From a set of 15 crystals of four elements, a crystal with an effective hole mass of 2.02 mₑ, allowing a deviation of 0.07 mₑ, is to be found. Each candidate is calculated individually in the unnamed code at the r2SCAN+D3(BJ) level.

Earlier calculations provide the band gap for each candidate. These values are collected below.

```
candidate     structure  band gap (eV)
Y2Bi2Te3S3           Pm          0.881
SiGe2SnO8           P-1          2.803
H2C4NO           P2_1/c          3.320
ZrSn2SeS5          P3m1          1.003
AgHgAsS3             Cc          1.452
In4Te2SeS          P3m1          0.460
ZrTiZn2O6          C2/m          2.660
Nb2SeS3Br4           Cm          1.426
ScZrTaO6         P4_2nm          3.853
PtSnSe2S2            Pm          0.948
NbReMoS6             Cm          0.569
Mg2ZnCdSe4           Pm          2.203
Cu6Hg3As4S12         R3          0.607
WMoSe3S          Pmn2_1          0.969
AlGa2In3P6           C2          1.735
```

Earlier results for crystals of four elements show that those with a larger band gap mostly have a larger effective hole mass. This is used to guide the choice of candidates. As the first candidate, AlGa2In3P6 is calculated, and its effective hole mass comes out as 0.24 mₑ. The last result falls short of the target. A candidate with a larger band gap is therefore calculated: ScZrTaO6 (3.853 eV), which yields 2.01 mₑ. This is within the tolerance around the target of 2.02 mₑ, so this crystal is the one sought. The search is ended after two runs.